The minimum direct gap of MnCO3 (R-3c) should come to 2.006 eV, within 0.009 eV. The question is which biaxial strain in the (10-10) plane achieves this. Runs with PBEsol in VASP are used to find out. The search is limited to -1, 0, +1 and +2 %. Runs cannot be made at any other setting.

The opening run uses 0 %. It yields 2.108 eV. The value is above the target. One run does not show which way to go. So a second run is made at +2 %, giving 2.181 eV. The last step went the wrong way. The next run is at -1 %, on the other side. It gives 2.008 eV. This is within the tolerance. The search ends.